Biaxial strain in the (0001) plane required for a target mean nearest-neighbour distance in YScN2 (P3m1)

Target: a mean nearest-neighbour distance of 2.3209 Å for YScN2 (P3m1), within 0.0020 Å. Variable: biaxial strain in the (0001) plane. Method: PET-MAD-S 1.6 in UPET 0.3.1. Runs are available only at -1, 0, +1 and +2 %.

First run, at 0 %: 2.3350 Å. The result so far is too high, and stretching a crystal usually moves its atoms apart. This points to -1 %, which gives 2.3221 Å. This meets the target. Result: -1 %, 2.3221 Å, after two runs.